Which of 9 films with (010) faces has an electron affinity of 3.36 eV, within 0.09 eV? The electron affinity is calculated with HSE06@PBE in GPAW, one candidate at a time. PBE was used beforehand to relax the crystal structures.

Values of the band gap from earlier calculations are collected below for all candidates.

| candidate | crystal structure | film | band gap (eV) |
|---|---|---|---|
| AlGaIn2As4(010) | Cm | 10.5 Å | 1.407 |
| MgSn2O3(010) | P2_1/m | 4.0 Å | 3.442 |
| LiSbSe2(010) | P2_1/m | 8.6 Å | 0.960 |
| ZrHfO4(010) | Pmmn | 3.6 Å | 5.536 |
| AlBN2(010) | Cm | 6.8 Å | 3.051 |
| Al2GaAs2P(010) | Imm2 | 18.0 Å | 1.687 |
| MgZn2O3(010) | Imm2 | 14.7 Å | 3.240 |
| AlGa2SbAs2(010) | Cm | 4.2 Å | 2.158 |
| Al3As2P(010) | Imm2 | 18.0 Å | 1.667 |

For films with (010) faces, earlier results indicate that the electron affinity is mostly smaller where the band gap is larger, which informs the choice of candidate.

Starting with AlBN2(010), the electron affinity comes out as 2.40 eV.

Since the result is too low, Al2GaAs2P(010) is chosen for its smaller band gap (1.687 eV). It gives 3.98 eV.

Using a straight line through the last two results, the target band gap is about 2.222 eV. Among the remaining candidates AlGa2SbAs2(010) is closest, at 2.158 eV, and yields 3.42 eV.

The search is complete, since this crystal's result is within the tolerance.